This study addressed the biaxial strain in the (001) plane required for a mean nearest-neighbour distance of 2.1928 Å in KNbO3 (cubic perovskite), within 0.0010 Å. The mean nearest-neighbour distance was calculated with PBE using VASP. Only the settings 0, +1, +2 and +3 % were available for the calculations.

We started at 0 % and obtained 2.1796 Å. The value obtained so far was too low. Since stretching a crystal usually moves its atoms apart, the search moved to +1 %, which gave 2.1864 Å. Drawing a straight line through the last two points gave an estimate of about +1.9 %. The nearest available setting was +2 %, which gave 2.1934 Å. The result was accordingly accepted as matching the target of 2.1928 Å, and the search was stopped.